The goal is an electronic permittivity of 2.34, within 0.20. We test 12 crystals of three elements one by one, using r2SCAN+D3(BJ)-ATM in the unnamed plane-wave code.

Earlier calculations provide the following values of band gap.

```
candidate  structure  band gap (eV)
MgSiAs2        I-42d           1.49
Li2ClF        P4/mmm           7.30
Si2GeN4         Imma           2.51
SrZrO3        I4/mcm           4.26
NbCu3Se4       P-43m           1.53
B2AsP          P-4m2           1.28
Zn3BeS4        P-43m           3.45
MgZn3Se4        P3m1           2.11
MgGeO3          Cmcm           3.75
Zr3Ge3N8        Imm2           1.16
Cs2SiF6        Fm-3m           8.18
NaYO2           R-3m           5.15
```

This trend holds for crystals of three elements in earlier results: a larger band gap mostly means a lower electronic permittivity. It guides the next choice.

1. First, MgGeO3: the electronic permittivity is 3.64.
2. Since the value is too high, we try SrZrO3. Its band gap of 4.26 eV is larger. The result is 4.25.
3. Against expectation, SrZrO3 moved the result away from the target. Band gap is only part of the picture. The search continues. Since the value is too high, we try NaYO2. Its band gap of 5.15 eV is larger. The result is 3.36.
4. This is too high, so a crystal with a larger band gap is next: Li2ClF, with 7.30 eV. It gives 2.46.

The tolerance is met. The search is complete after four runs.